Among 8 sheets that contain selenium, we search for one whose energy above the bulk is 0.54 J/m² within 0.01 J/m². The candidates are calculated one by one with PBE+D3(BJ), using the unnamed code. The candidates and their layer spacing, as known from earlier calculations, are these:

| candidate | form | layer spacing (Å) |
|---|---|---|
| ZnCd3Se4 | 5 layers | 4.7198 |
| PtSnSe4 | 3 layers | 5.5247 |
| ZrTiTeSe3 | 2 layers | 6.2106 |
| Hg3AsSe3SI | 3 layers | 4.8627 |
| HfPt2Se6 | 2 layers | 5.5979 |
| MgSbSe3 | 3 layers | 6.7487 |
| Zr3TiSe8 | 2 layers | 7.7031 |
| ZnSnSe2 | 2 layers | 7.8721 |

In sheets that contain selenium, as earlier results show, the energy above the bulk mostly decreases as the layer spacing becomes larger. This served as our guide in the search.

The search begins with ZnSnSe2. Its energy above the bulk is 0.41 J/m². Too low, so we move to a smaller layer spacing. The candidate Hg3AsSe3SI has 4.8627 Å and gives 0.46 J/m². The result is below the target. We therefore pick ZnCd3Se4, whose layer spacing is smaller at 4.7198 Å, and obtain 0.53 J/m². This is within the tolerance of the target value, so this crystal is the one we wanted and no further candidates need to be checked.